Screening crystals of space group Pm-3n for a given density

One candidate at a time, PBEsol calculations in VASP give the density of 13 crystals of space group Pm-3n, until one reaches 3.91 g/cm³ within 0.70 g/cm³. Below, the mean atomic mass is listed for each candidate. These values are already known.

| candidate | mean atomic mass (u) |
|---|---|
| Ti3Pt | 84.7 |
| Ni | 58.7 |
| W | 183.8 |
| Al | 27.0 |
| Cd | 112.4 |
| Bi | 209.0 |
| Re | 186.2 |
| Zn | 65.4 |
| La | 138.9 |
| Sr | 87.6 |
| Mo3Si | 79.0 |
| Cl | 35.5 |
| Ru | 101.1 |

Previous work on crystals of space group Pm-3n shows that their mean atomic masses and densities mostly increase together, which guides the selection.

Starting with Al, we obtain a density of 2.70 g/cm³. The last value is too low. A higher mean atomic mass points to Cl, at 35.5 u, which gives 3.11 g/cm³. This is too low, so a crystal with a higher mean atomic mass is next: Ni, with 58.7 u. It gives 9.21 g/cm³. No crystal meeting the condition was found in three runs. Taken together with the guiding rule, the results narrow the wanted mean atomic mass to the interval between 35.5 u and 58.7 u. The untried candidates all lie outside it, so the search ends. The closest value obtained was 3.11 g/cm³, for Cl.